# A search over strain along [001] under uniaxial stress for a chosen uniaxial stress of HfSeS (P2/m)

The aim was to find the strain along [001] under uniaxial stress at which the uniaxial stress of HfSeS (P2/m) reached −1.2 GPa, within 0.1 GPa. This was done with PET-OMat-S+D3(BJ) calculations in UPET 0.3.1. Runs could be performed only at -1, -0.5, +0.5 and +1 %.

The search began at +1 %, which gave 1.2 GPa. The result up to this point had been too high. As more stretching needs more tensile stress, −0.5 % lay on the side that should correct this, and it gave −0.6 GPa. A linear estimate from the last two runs put the target at about −1.00 %, so the next run was made at the nearest available setting, −1 %. It gave −1.2 GPa. Since this fell within the tolerance, the search stopped after three runs.